Which of 9 point defects in crystals that contain arsenic had a defect formation energy of 2.404 eV, to within 0.090 eV, was determined by calculating one candidate at a time with r2SCAN in GPAW. The outward shift of the neighbours of each candidate was known from earlier calculations and is listed in the table below.

| candidate | crystal structure | defect | mean outward shift of neighbours (Å) |
|---|---|---|---|
| Al3GaSbAs3 | R3m | Ga vacancy, cell of 31 atoms | -0.214 |
| Al2AsP | R3m | Al vacancy (next to 1 As and 3 P), cell of 27 atoms | 0.055 |
| Al5InAs6 | Cm | As vacancy (site 2 of 6), cell of 23 atoms | -0.098 |
| GaB2As3 | Imm2 | As-on-Ga antisite, cell of 30 atoms | 0.131 |
| Sr3AsBr3 | Pm-3m | Br-on-As antisite, cell of 28 atoms | 0.158 |
| In2AsP | R3m | In-on-P antisite, cell of 28 atoms | 0.168 |
| CdAs2 | I4_122 | Cd-on-As antisite, cell of 24 atoms | 0.260 |
| SrAgAs | P6_3/mmc | Ag vacancy, cell of 23 atoms | -0.032 |
| AlGa7As8 | Pm | As vacancy (site 5 of 6), cell of 31 atoms | -0.192 |

In earlier results for point defects in crystals that contain arsenic, those with a larger outward shift of the neighbours had mostly shown a lower defect formation energy. The candidates were selected on this basis. The In-on-P antisite in In2AsP was calculated first and gave 2.579 eV. Since the value was above the target, the search moved to a larger outward shift of the neighbours with the Cd-on-As antisite in CdAs2, at 0.260 Å, which gave 2.399 eV. This was the crystal that had been looked for, and the search ended.